This section seeks the strain along [100] under uniaxial stress that brings the volume per atom of KNa2Cl3 (Immm) to 25.08 Å³, within 0.02 Å³. The calculations are done with PET-OMAD-S in UPET. Within this work, runs are possible at 0, +1, +2 and +3 % and at no other settings.

With 0 % as the first setting, the result is 24.97 Å³. It is known that stretching a crystal usually gives it more volume. With the present value too low, the next run therefore uses +2 %, which yields 25.21 Å³. From a straight line through the last two points, about +0.9 % should reach the target. Running at the nearest setting, +1 %, gives 25.09 Å³. Here the tolerance is met, and the search stops after three runs in total.